We look for a crystal with a formation energy of -1.800 eV/atom, allowing 0.070 eV/atom, among 9 crystals of three elements. One candidate at a time is calculated with PBE+U in VASP 6.6.1.

Before the search begins, the mean atomic mass is already available for every candidate, as shown below.

\begin{tabular}{lr}
\hline
candidate & mean atomic mass (u) \\
\hline
Na6Mn2O7 (Pc) & 24 \\
LiVF4 (P2\_1/c) & 22 \\
EuAl3Pd2 (P6/mmm) & 74 \\
GdRh4C (P6/mmm) & 97 \\
NdEuB12 (Fm-3m) & 30 \\
Li6CrO5 (Fmm2) & 14 \\
MnRuO4 (C2/m) & 37 \\
Eu3Pd4Ge4 (I-43m) & 107 \\
GdCu2P2 (P4/nmm) & 69 \\
\hline
\end{tabular}

For crystals of three elements, previous results suggest a simple guide: where the mean atomic mass is higher, the formation energy is mostly higher as well. The candidates are picked with this in mind.

We begin with GdRh4C. Its formation energy comes out as -0.248 eV/atom.

Since the result lies above the target, we turn to a crystal with a lower mean atomic mass. This is MnRuO4, at 37 u, and it gives -1.550 eV/atom.

A straight line through the last two results puts the target at a mean atomic mass of about 25 u. Of the candidates left, Na6Mn2O7 comes nearest (24 u), and it gives -1.753 eV/atom.

This is close enough to -1.800 eV/atom, so this crystal is the answer to the search.